**Searching point defects in crystals that contain molybdenum for a chosen change in volume per atom**

The task is to pick from 9 point defects in crystals that contain molybdenum the one whose change in volume per atom is 1.5 %, to within 0.1 %. Each candidate in turn is calculated with PET-OMat-S+D3(BJ), using UPET 0.3.1.

We already know the distances to the site's neighbours from earlier calculations. They are:

```
candidate	crystal structure	defect	mean distance to neighbours (Å)
W2Mo2TeS7	P3m1	P-doped, cell of 36 atoms	2.4445
Mo4Te3S5	Cm	12.5% Sc	2.5986
W3MoTe4Se4	Pmm2	25% Bi	2.8747
WMoSe3S	P3m1	I-doped, cell of 24 atoms	2.7540
Rb2AgMoCl6	Fm-3m	Se-doped, cell of 30 atoms	2.4847
Mo4Se7S	P3m1	Al-doped, cell of 36 atoms	2.5423
WMo3Se4S4	P3m1	Cr-doped, cell of 36 atoms	2.4306
W3MoSe6S2	P3m1	Cl-doped, cell of 36 atoms	2.5048
WMo3S8	Pmm2	Re-doped, cell of 24 atoms	2.3929
```

In point defects in crystals that contain molybdenum, a larger distance to the site's neighbours tends to come with a larger change in volume per atom. Earlier results show this, and it steers the next pick. First comes Se-doped Rb2AgMoCl6, with a result of 0.4 %. The result falls short of the target, so a larger distance to the site's neighbours is needed. I-doped WMoSe3S has 2.7540 Å and gives 1.9 %. The value is too high. Next comes Mo4Te3S5 with 12.5% Sc, whose distance to the site's neighbours is smaller, at 2.5986 Å. It gives 0.7 %. No crystal was found. Judging by the results and the search rule, the wanted distance to the site's neighbours lies between 2.5986 Å and 2.7540 Å. Every untried candidate falls outside this window. The nearest value came from I-doped WMoSe3S, with 1.9 %.